Which of 9 crystals that contain indium reaches a band gap of 0.378 eV, within 0.090 eV? To answer this, I computed the band gap of one candidate at a time with HSE06 in VASP 6.6.1. The volume per atom of every candidate is known from earlier calculations and is given in the following table.

```
candidate,volume per atom (Å³)
ZnIn2SnP4 (Pmm2),24.32
InSb (wurtzite),35.04
Zn2InPN4 (I-4),11.56
Ga3InSb4 (P-43m),30.36
La2AlInO6 (R-3),12.39
InAgTeSe (I2_12_12_1),31.14
In2O3 (R-3c),12.74
ZnInAgTe3 (Cm),32.35
AlIn6Sb7 (R3),34.14
```

Within crystals that contain indium, earlier calculations show that the band gap mostly moves against the volume per atom, such that a larger volume per atom means a smaller band gap. The search followed this trend.

The search opened with ZnInAgTe3, which yielded 1.002 eV. With the result too high, I selected InSb, which has a larger volume per atom of 35.04 Å³. It yielded 0.334 eV. This agrees with 0.378 eV within the tolerance, so no further candidates needed to be examined.